# Adjusting share of S replaced by Se to reach a target maximum zone-centre vibration frequency in SiS2 (CdI2 type)

For SiS2 (CdI2 type), the share of S replaced by Se is varied until the maximum zone-centre vibration frequency comes to 477.10 cm⁻¹ within 5.00 cm⁻¹, with each run calculated by r2SCAN+D3(BJ) in the unnamed plane-wave code. The available settings are 0, 25, 50, 87.5 and 100 %, and runs at settings in between are not possible.

A first run at 50 % comes out at 527.79 cm⁻¹.

Next comes 100 %, because the value is too high and one run alone does not tell which way to go. This gives 473.88 cm⁻¹.

That is close enough to 477.10 cm⁻¹, and the search stops after two runs.